The task is to find, among 14 crystals of space group P3m1, a crystal with a minimum optical phonon frequency of 62.2 cm⁻¹, within 4.0 cm⁻¹. Each candidate is calculated in turn with PET-OMat-S in UPET 0.3.1.

Earlier work has given us the bulk modulus for all candidates, shown in the following table.

| candidate | bulk modulus (GPa) |
|---|---|
| TiCoN2 | 221.5 |
| CoCuAuSn | 98.2 |
| AlGa2PN2 | 115.4 |
| MgSnPbS3 | 57.8 |
| TiTa2Co8Mo | 198.9 |
| NiCuPt | 191.8 |
| MgHgSe2 | 43.3 |
| InAu2PdSb | 78.5 |
| Ti2Fe8WMo | 145.2 |
| Ga3In3Sb2P4 | 52.4 |
| ZrWSi | 142.7 |
| AlIn5Sb3As3 | 42.3 |
| Al4Ga4Sb5As3 | 50.1 |
| Hf5Ti3C4 | 135.7 |

In earlier results for crystals of space group P3m1, bulk modulus and minimum optical phonon frequency mostly rise together: a higher bulk modulus tends to mean a higher minimum optical phonon frequency. For NiCuPt, the first candidate, we obtain 86.3 cm⁻¹. We need to come down, so we try a lower bulk modulus: Ti2Fe8WMo at 145.2 GPa, which gives 80.9 cm⁻¹. That is too high, so the next candidate should have a lower bulk modulus: AlGa2PN2, with 115.4 GPa. It gives 99.3 cm⁻¹. The result for AlGa2PN2 moved away from the target, against the rule of thumb, so the bulk modulus is not all that counts. The search goes on. With the result above the target, the next choice is MgSnPbS3, which has a lower bulk modulus of 57.8 GPa. Its result is 49.4 cm⁻¹. Drawing a straight line through the two latest results suggests a bulk modulus of about 72.6 GPa. The closest remaining candidate is InAu2PdSb (78.5 GPa), which gives 62.6 cm⁻¹. That matches the target of 62.2 cm⁻¹, so this is the crystal we were looking for, found after five runs.